At which biaxial strain in the (0001) plane does the mean nearest-neighbour distance of GaN (wurtzite) reach 1.984 Å, within 0.001 Å? Calculations with PBEsol in GPAW 26.7.0 answer the question. Calculations are available only at 0, +1, +2 and +3 %.

A first run at 0 % yields 1.972 Å. The value found up to this point is too low. Stretching a crystal usually moves its atoms apart, so the search moves to +2 %, where the result is 1.984 Å. Since the value is now within the tolerance, no further runs are needed. The search took two runs in all.